## Searching among films with (101) faces that contain sulfur for a target ionisation energy

This section seeks, among 10 films with (101) faces that contain sulfur, one whose ionisation energy is 5.16 eV within 0.10 eV. Each candidate is calculated in turn with PBEsol in GPAW 26.7.0.

For each candidate, the band gap is already known from earlier calculations and is given in the following table.

| candidate | crystal structure | film | band gap (eV) |
|---|---|---|---|
| LiCuS(101) | P4_2/mmc | 6.4 Å | 0.9 |
| PtS(101) | P4_2/mmc | 9.0 Å | 0.3 |
| Bi2SO2(101) | I4/mmm | 10.9 Å | 1.6 |
| Zr5S2O8(101) | – | 15 Å, S at the surface | 2.1 |
| ZnGa2TeS3(101) | – | 9 Å, Te at the surface | 1.5 |
| Pt3S2O(101) | – | 9 Å, O at the surface | 0.3 |
| Hf3S2O4(101) | – | 9 Å, S at the surface | 2.3 |
| Pt3SeS2(101) | – | 9 Å, Se at the surface | 0.2 |
| Sc2BiSBrO3(101) | – | 7 Å, S at the surface | 2.9 |
| ZnGa2S4(101) | I-42m | 14.0 Å | 1.8 |

Among films with (101) faces that contain sulfur, a larger band gap has mostly gone with a higher ionisation energy in earlier results, and the choice of candidates follows this. For PtS(101), the first candidate, the ionisation energy comes out as 5.43 eV. Too high a result points to a smaller band gap, and Pt3SeS2(101), at 0.2 eV, is calculated next, yielding 5.19 eV. The tolerance is satisfied, which identifies this crystal as the one the search was looking for.